Finding the strain along [111] under uniaxial stress that gives TiN (rock salt) a target maximum zone-centre phonon frequency without LO shift

The task is to find the strain along [111] under uniaxial stress at which TiN (rock salt) has a maximum zone-centre phonon frequency without LO shift of 525.1 cm⁻¹, to within 0.5 cm⁻¹. The maximum zone-centre phonon frequency without LO shift is calculated with PBEsol in the unnamed code. Calculations can only be carried out at the following settings: 0, +0.8, +1.6 and +2.4 %.

The first run, at 0 %, gives 536.0 cm⁻¹. Next comes +1.6 %, which gives 529.3 cm⁻¹. It is chosen because the first run, made at the extreme setting, gave a value that was too high, so only settings on the opposite side are left to try. A linear estimate based on the last two runs gives about +2.60 %. Running at the nearest setting, +2.4 %, yields 525.4 cm⁻¹. No more runs are needed, since this result is within the tolerance of the target.